Selecting one of the crystals that contain iodine by its density

Which of 10 crystals that contain iodine has a density of 2.5 g/cm³, within 0.1 g/cm³? To answer this, we calculate the density of one candidate after another with r2SCAN in GPAW 26.7.0. The table below gives the mean atomic mass of every candidate, which is known beforehand.

```
candidate  structure  mean atomic mass (u)
Pt2IN          P-4m2                132.77
CsI        rock salt                129.91
MgScSe2I       I-4m2                 70.82
Ag2HgI4        P-42m                131.99
Zn6P3IBr2       P31m                 64.33
CsKGe2I6         R3m                107.87
CsInI2         P-3m1                125.38
Li8ICl7        Fm-3m                 26.91
Na2HgI4        P-42m                107.74
SrTl2PbI6       C2/m                146.50
```

The choice is guided by a tendency seen in earlier results for crystals that contain iodine: a higher mean atomic mass mostly goes with a higher density.

The search starts at Zn6P3IBr2, whose calculated density is 4.3 g/cm³.

The value lies above the target, which points to a crystal with a lower mean atomic mass. For Li8ICl7, with 26.91 u, the result is 2.5 g/cm³.

The value is within the tolerance of the target, and this crystal is the one sought.